# Matching a set elastic constant C11: survey of crystals of space group Pm-3m that contain oxygen

The task is to find which of 10 crystals of space group Pm-3m that contain oxygen has an elastic constant C11 of 257.1 GPa, to within 4.0 GPa. The elastic constant C11 is calculated for one candidate at a time with MACE-MPA-0 in MACE 0.3.16.

Values of formation energy from earlier calculations are available for all candidates and are given here.

```
candidate,formation energy (eV/atom)
Yb3SnO,-1.84
Ca3GaO,-1.44
BaCa3O,-0.85
Ba3ZnO,-1.05
K3AuO,-0.81
Y3InO,-1.50
La3MgO,-1.24
Sr3GaO,-1.28
Ba3PbO,-1.40
Mg3ZnO4,-2.49
```

Among crystals of space group Pm-3m that contain oxygen, a higher formation energy has generally gone with a lower elastic constant C11 in earlier results, and the search is steered accordingly.

1. The first candidate is Sr3GaO, with an elastic constant C11 of 62.3 GPa.
2. Next comes Yb3SnO, chosen for its lower formation energy of −1.84 eV/atom because the last result was too low, and it yields 130.8 GPa.
3. The value falls short of the target. We therefore moved to Mg3ZnO4, whose formation energy is lower at −2.49 eV/atom, and obtained 257.6 GPa.

This is the crystal sought, and the search ends after three runs.